The task is to find, among 11 crystals that contain cobalt, a crystal whose density is 8.866 g/cm³. A deviation of 0.200 g/cm³ is allowed. The calculations use PBEsol in VASP, one crystal after another. The mean atomic mass is known in advance for each crystal. Here are the values.

| candidate | structure | mean atomic mass (u) |
|---|---|---|
| Co5CuS8 | F-43m | 44 |
| FeCo2Ni4Cu | Pmm2 | 59 |
| Li2VCo3O8 | R-3m | 26 |
| AlCoNiRh | I-4m2 | 62 |
| Co2Si | antifluorite | 49 |
| NbCoCu | Imma | 72 |
| BaCoO3 | P6_3/mmc | 49 |
| CoCu | C2/m | 61 |
| Fe2CoPdB2 | Cm | 50 |
| Co4Rh | I4/m | 68 |
| YCo2Pb2 | I4/mmm | 124 |

What do earlier results tell us? For crystals that contain cobalt, the density is mostly higher when the mean atomic mass is higher. We pick candidates with this in mind.

First we calculate CoCu. This gives 9.365 g/cm³.

We are too high. A crystal with a lower mean atomic mass should help. FeCo2Ni4Cu has 59 u and gives 9.262 g/cm³.

The result lies above the target. So we turn to Fe2CoPdB2, which has a lower mean atomic mass of 50 u. Its value is 8.728 g/cm³.

This crystal is the one we were looking for.